Setting the band gap of KCl (rock salt) by volume per atom

We need the volume per atom that brings the band gap of KCl (rock salt) to 7.18 eV, within 0.01 eV. Runs are made with PBE0 in VASP 6.6.1. We can run at 29.905, 30.528, 30.576, 31.101, 31.151 and 31.774 Å³ and at no other setting.

Start at 30.576 Å³. Result: 7.30 eV. That is too high. One run does not show which way to go, so a second run is made at 31.101 Å³. It gives 7.26 eV.

A straight line through the last two runs reaches the target at about 32.151 Å³. The nearest available setting is 31.774 Å³. It gives 7.18 eV. This falls within the tolerance, and the search is done.